Let us find the biaxial strain in the (0001) plane at which Ga3InCd2O8 (R-3m) reaches a band gap of 1.334 eV, to within 0.005 eV. We try settings one at a time, calculating each with Quantum ESPRESSO 7.5 at the PBEsol level. For this exercise, a calculation can be done at -1.2, 0, +1.2 and +2.4 %, but not in between or beyond these values.

The first run, at 0 %, gives 1.357 eV.

The value is above the target, but a single run does not show the direction. A second run at +2.4 % gives 1.260 eV.

The target lies between the results at 0 % and +2.4 %, so we try +1.2 %, which lies between them. It gives 1.334 eV.

That is within the tolerance of the target, so no further runs are needed.

All of the runs so far are collected in the following table, listed in the order they were made.

| strain (%) | band gap (eV) |
|---|---|
| 0 | 1.357 |
| 2.4 | 1.260 |
| 1.2 | 1.334 |